# Searching point defects in crystals that contain bismuth for a target change in volume per atom

The task is to find, among 10 point defects in crystals that contain bismuth, a crystal with a change in volume per atom of 0.41 %, within 0.10 %. Each candidate is calculated in turn with PBE+D3(BJ) in VASP. From earlier calculations we already know the distance to the site's neighbours of each candidate:

| candidate | crystal structure | defect | mean distance to neighbours (Å) |
|---|---|---|---|
| BiSb3Te3S3 | R3m | Pb-doped, cell of 30 atoms | 2.9453 |
| Bi3Te2Se | P3m1 | Cl-doped, cell of 36 atoms | 2.9907 |
| BiSb3Te5S | R3m | As-doped, cell of 40 atoms | 2.7803 |
| MnBi2Te4 | R-3m | Cl-doped, cell of 28 atoms | 2.7542 |
| Bi6TeSe5 | P3m1 | Cl-doped, cell of 36 atoms | 2.9467 |
| BiI | C2/m | S-doped, cell of 24 atoms | 2.6146 |
| BiSbBr6 | R3 | Si-doped, cell of 32 atoms | 2.5764 |
| Bi2Sb2Se3S3 | R3m | As-doped, cell of 30 atoms | 2.9380 |
| BiSbTeSe2 | P2/m | 6.25% P | 2.6867 |
| Al2Cu2Bi2S3Cl8 | P6_3/m | Pb-doped, cell of 34 atoms | 2.9078 |

We let earlier results for point defects in crystals that contain bismuth guide the choice. In those, the ones with a larger distance to the site's neighbours mostly have a larger change in volume per atom.

Our first calculation is for Si-doped BiSbBr6, and it gives a change in volume per atom of -2.46 %. The value falls short, so we look for a larger distance to the site's neighbours. Pb-doped Al2Cu2Bi2S3Cl8 has 2.9078 Å and gives 0.43 %. That meets the target of 0.41 %, and this crystal is the one we were after.